Finding the biaxial strain in the (110) plane that gives GeSe2 (I-42d) the band gap we want

To find the biaxial strain in the (110) plane at which the band gap of GeSe2 (I-42d) comes to 2.023 eV (within 0.007 eV), I did a series of r2SCAN+D3(BJ)-ATM calculations with the unnamed code. For the geometries, I used structures relaxed with r2SCAN. Keep in mind that the calculations can only be done at -3, -1.5, 0, +1.5 and +3 %.

At 0 %, the first result was 1.988 eV.

The value was below the target, so I added a run at -1.5 % to see the direction. That gave 1.957 eV.

Drawing a straight line through the last two results puts the target near +1.7 %, so I went to the closest setting, +1.5 %, and got 2.027 eV.

The target is met at +1.5 %, with 2.027 eV, and the search took three runs.